Finding the biaxial strain in the (0001) plane at which TaNbW2Se4S4 (P-6m2) reaches a set mean nearest-neighbour distance

The mean nearest-neighbour distance of TaNbW2Se4S4 (P-6m2) should reach 2.490 Å within 0.001 Å. The biaxial strain in the (0001) plane is varied to find the point. Method: PBE+D3(BJ), program: the unnamed code. Calculations can be done for -1.6, -0.8, 0, +0.8 and +1.6 % and for no other settings.

Run 1, at 0 %: 2.500 Å. Stretching a crystal usually moves its atoms apart. The value so far is too high. So −1.6 % is tried next. It gives 2.490 Å. This is close enough. The search is complete after two runs.